The aim is to find, among 11 films with (001) faces that contain oxygen, one with an electron affinity of 4.71 eV (tolerance 0.20 eV). Each candidate is calculated in turn with PBEsol in the unnamed plane-wave code. Each candidate's band gap, from earlier calculations:

```
candidate,crystal structure,film,band gap (eV)
NiWO4(001),P2/c,7.3 Å,0.29
Zn2CuAs2O8(001),P-1,18.8 Å,0.66
CaSO4(001),Cmcm,10.5 Å,5.57
BeO(001),P4_2/mnm,12.1 Å,5.53
TaAlO4(001),C2/m,18.4 Å,3.84
LiAlO2(001),P4_12_12,4.7 Å,3.53
Sr3SiO(001),Pnma,10.6 Å,0.16
LuGaO3(001),C2/m,17.9 Å,1.66
SnO2(001),rutile,6.4 Å,0.87
TaInO4(001),P2/c,10.3 Å,2.76
CuPbAsO4(001),P-1,15.0 Å,1.68
```

The choice is guided by earlier results for films with (001) faces that contain oxygen: where the band gap is larger, the electron affinity is mostly smaller.

For NiWO4(001), the first candidate, the result is 5.97 eV. Too high. Next is LuGaO3(001), with the larger band gap of 1.66 eV, giving 4.76 eV. This lies close enough to the target of 4.71 eV, which makes this crystal the answer.